### Identifying one of the crystals with the rock-salt structure with a specified elastic constant C44

The task is to find which of 13 crystals with the rock-salt structure has an elastic constant C44 of 65.14 GPa, within 5.00 GPa. The elastic constant C44 is calculated for one candidate at a time with r2SCAN in the unnamed plane-wave code. From previous calculations, the following values of the mean nearest-neighbour distance are known for the candidates.

```
candidate  mean nearest-neighbour distance (Å)
LaTe                                      3.25
NbC                                       2.24
PaN                                       2.47
ThS                                       2.86
SnP                                       2.78
LaP                                       3.04
YSe                                       2.88
SnSe                                      3.01
InN                                       2.33
YP                                        2.84
TiP                                       2.49
PbTe                                      3.27
InSb                                      3.04
```

For crystals with the rock-salt structure, previous results indicate that the elastic constant C44 is mostly lower when the mean nearest-neighbour distance is larger. This is used to order the candidates.

The first calculation, for InN, yielded 135.13 GPa. The result exceeds the target. The next candidate is therefore SnP, whose mean nearest-neighbour distance is larger at 2.78 Å. Its result was 29.65 GPa. The value lies below the target. The next calculation was for TiP, which has a smaller mean nearest-neighbour distance (2.49 Å), and the result was 65.92 GPa. This identifies the crystal in question, and no further candidates were examined.